For In7AsP6 (Imm2), the strain along [001] under uniaxial stress is sought at which the volume per atom comes to 26.754 Å³ within 0.006 Å³. The runs use PBE in VASP. Calculations are available only at the following settings: -1.5, -1, -0.5 and 0 %.

The run at 0 % comes first and gives 26.878 Å³.

Because stretching a crystal usually gives it more volume and the value so far is too high, −0.5 % is the setting to try next. It gives 26.837 Å³.

A linear estimate from the last two runs points to about −1.51 %. The closest setting available is −1.5 %, which gives 26.754 Å³.

The value falls inside the tolerance around the target, 26.754 Å³, and the search ends.